We're searching for the pressure that gives Al2CuAuSe4 (I-4) a mean nearest-neighbour distance of 2.411 Å, plus or minus 0.002 Å, by running PBEsol in Quantum ESPRESSO at several settings. We can only run the calculation at a fixed set of settings, namely 0, 1, 2 and 4 GPa.

The first run, at 0 GPa, gives 2.422 Å.
The current value is too high. It is known that pressure usually brings the atoms closer together. Following that, the next setting is 2 GPa, with a result of 2.400 Å.
A linear estimate from the last two points puts the target near 1.0 GPa. So we go to 1 GPa, the closest available setting, and get 2.411 Å.
This is close enough to the target of 2.411 Å, and we can stop.